The volume per atom of V3Ge (Pm-3n) depends on the strain along [111] under uniaxial stress. Which strain along [111] under uniaxial stress gives 12.999 Å³, within 0.007 Å³? PET-OMAD-S calculations in UPET 0.3.1 are used to find out. Runs are available only at 0, +1, +2 and +3 %.

Run 1 at +3 % gives 13.143 Å³.

Current value: too high. It is known that stretching a crystal usually gives it more volume. That points to +2 %, which gives 13.092 Å³.

A straight line through the last two runs reaches the target at about +0.2 %. The nearest setting available is 0 %. It gives 12.999 Å³.

12.999 Å³ at 0 % is close enough to 12.999 Å³. The search ends after three runs.

The runs above are collected in the following table, oldest first.

```
strain (%)  volume per atom (Å³)
3                         13.143
2                         13.092
0                         12.999
```